Biaxial strain in the (11-20) plane and the Fermi velocity of TaB2 (P6/mmm)

For TaB2 (P6/mmm), the aim is a Fermi velocity of 9.23 ×10⁵ m/s within 0.02 ×10⁵ m/s, reached by varying the biaxial strain in the (11-20) plane. The runs use PBEsol in the unnamed code. Calculations are available only at the settings -3, -2, -1 and 0 %.

At 0 %, the initial run gives 8.92 ×10⁵ m/s. The value from the first run, made at the end of the available range, is too low. The search accordingly moves to the settings that remain on one side, beginning with -2 %, which gives 9.15 ×10⁵ m/s.

A linear estimate from the last two results places the target near -2.7 %. The closest setting available, -3 %, yields 9.23 ×10⁵ m/s. This value lies within the tolerance of the target, so the search stops here.